This section describes a search for the thickness of a film with (110) faces at which the calculated band gap of Si2N2O (Cmc2_1) equals 3.37 eV within 0.02 eV. All runs used PBEsol as implemented in VASP 6.6.1. Runs are available at 4.7, 9.4, 14.1 and 18.8 Å and at no other settings.

A calculation at 14.1 Å gives a value of 3.73 eV. The value exceeds the target. To establish the direction of change, we ran a second calculation at 9.4 Å, which yields 3.62 eV. The previous step fell short of the target while moving the right way. The next setting, 4.7 Å, gives 3.37 eV. This meets the target within the tolerance, and the search is therefore complete.